Which of 9 crystals of space group P31m that contain phosphorus has a bulk modulus of 136 GPa, within 3 GPa? To answer this, PET-OMat-S calculations in UPET were run for one candidate at a time. Earlier calculations had already given the mean nearest-neighbour distance for every candidate. These values are shown in the table.

```
candidate,mean nearest-neighbour distance (Å)
Ga5InAs3P3,2.4399
Ca3Zn6Bi2As3P,2.6504
GaB5P6,2.0060
Ga6P5N,2.2145
AlGa2In3As3P3,2.5051
AlGa2In3P6,2.4321
Ga6As3PN2,2.1823
B6AsP2N3,1.7107
Ga6Sb3As2P,2.5047
```

The choice of candidates followed a trend seen in earlier results for crystals of space group P31m that contain phosphorus: where the mean nearest-neighbour distance was larger, the bulk modulus was mostly lower.

1. The first calculation, for Ga5InAs3P3, returned 62 GPa.
2. Too low. A smaller mean nearest-neighbour distance was sought, and GaB5P6, at 2.0060 Å, gave 135 GPa.

This was the crystal sought, and the search for 136 GPa ended after two runs.